# Identifying a crystal with the required Debye temperature from among crystals of the Cu3Au type

This memo sets out a search among 12 crystals of the Cu3Au type for a Debye temperature of 376.4 K within 8.0 K, calculating one candidate at a time with PBE in CP2K 2026.2. For each candidate, the mean nearest-neighbour distance from previous calculations is tabulated below.

```
candidate  mean nearest-neighbour distance (Å)
PdPt3                                   2.8018
Rh3Ge                                   2.7318
ScPd3                                   2.8385
Cu3Ge                                   2.6509
La3Sn                                   3.6076
NbRu3                                   2.7639
Ti3Hg                                   2.9284
NiMo3                                   2.7433
Pd3Ru                                   2.7676
InPt3                                   2.8657
LaPb3                                   3.5304
MgZr3                                   3.1822
```

Earlier results for crystals of the Cu3Au type show that those with a larger mean nearest-neighbour distance mostly have a lower Debye temperature. This guides the choice of candidates.

The first calculation, for ScPd3, yields 339.6 K.

This is below the target, so a crystal with a smaller mean nearest-neighbour distance was chosen next: NiMo3, whose mean nearest-neighbour distance is 2.7433 Å. It gives 376.9 K.

This crystal fits the target, and the search stops here.